# Finding the pressure that gives Al2PN (P3m1) the wanted lattice parameter a

The goal is a lattice parameter a of 3.35 Å for Al2PN (P3m1), within 0.01 Å. We change the pressure and calculate the lattice parameter a with PBEsol, using ABINIT. Only the settings 0, 5, 10, 15 and 20 GPa can be used for the runs.

The first run is at 0 GPa. It gives 3.48 Å. The current value is too high. Because pressure usually shortens the lattice parameters, the next setting is 10 GPa. This run gives 3.39 Å.

A straight line through the last two runs reaches the target at about 14.4 GPa. The nearest available setting is 15 GPa. It gives 3.35 Å. That meets the target of 3.35 Å. No more runs are needed.